Screening bromine-doped crystals by maximum gap near the Fermi level

Using PBEsol in the unnamed plane-wave code, we calculate the maximum gap near the Fermi level of 13 bromine-doped crystals one at a time until one reaches 1.39 eV, within 0.10 eV. The next table collects the distance to the site's neighbours for each candidate, as found in earlier calculations.

| candidate | crystal structure | defect | mean distance to neighbours (Å) |
|---|---|---|---|
| AlAs | zinc blende | Br-doped, cell of 54 atoms | 2.73 |
| InAgS2 | Pna2_1 | Br-doped, cell of 32 atoms | 2.85 |
| LaAlO3 | R-3c | Br-doped, cell of 40 atoms | 2.26 |
| Cd8Se3S5 | P3m1 | Br-doped, cell of 48 atoms | 2.86 |
| ZnS | P6_3mc | Br-doped, cell of 32 atoms | 2.63 |
| Ba4Zr3O10 | I4/mmm | Br-doped, cell of 34 atoms | 2.83 |
| Ga2CdS4 | I-4 | Br-doped, cell of 35 atoms | 2.65 |
| CdAg2SnSe2S2 | Fmm2 | Br-doped, cell of 32 atoms | 2.86 |
| In2TeSe | – | Br-doped, sheet, cell of 36 atoms | 2.83 |
| TiO2 | I4_1/amd | Br-doped, cell of 30 atoms | 2.46 |
| Bi2S3 | – | Br-doped, sheet, cell of 30 atoms | 3.07 |
| Mg2Cd3Te3Se2 | Cm | Br-doped, cell of 30 atoms | 2.87 |
| Hf3TiSe8 | – | Br-doped, sheet, cell of 36 atoms | 2.77 |

Among bromine-doped crystals, a larger distance to the site's neighbours mostly goes with a smaller maximum gap near the Fermi level, according to earlier results. This guides our next pick.

1. For Br-doped Ga2CdS4, our first candidate, the maximum gap near the Fermi level is 2.01 eV.
2. The value is too high. Next comes Br-doped Hf3TiSe8, whose distance to the site's neighbours of 2.77 Å is larger, and it gives 0.21 eV.
3. Joining the last two results with a straight line, we expect the target near a distance to the site's neighbours of 2.69 Å. The nearest candidate left is Br-doped AlAs, with 2.73 Å. It yields 1.36 eV.

Br-doped AlAs gives 1.36 eV, which meets the target of 1.39 eV.